## Adjusting pressure to reach a target lattice parameter a in MgRuP2 (R3m)

Calculations at the PBE level in VASP are used here to find at which pressure the lattice parameter a of MgRuP2 (R3m) equals 3.7697 Å, within 0.0030 Å. The available settings are 0, 1, 2, 3 and 4 GPa, and runs at settings in between are not possible.

A first run at 0 GPa comes out at 3.8241 Å.

So far the result is too high. It is known that pressure usually shortens the lattice parameters. Following this, the search moves to 2 GPa and obtains 3.7952 Å.

Following a linear estimate from the last two results, the target lies near 3.8 GPa, so the next run is at 4 GPa. It gives 3.7694 Å.

This lies within the tolerance, so the search ends here.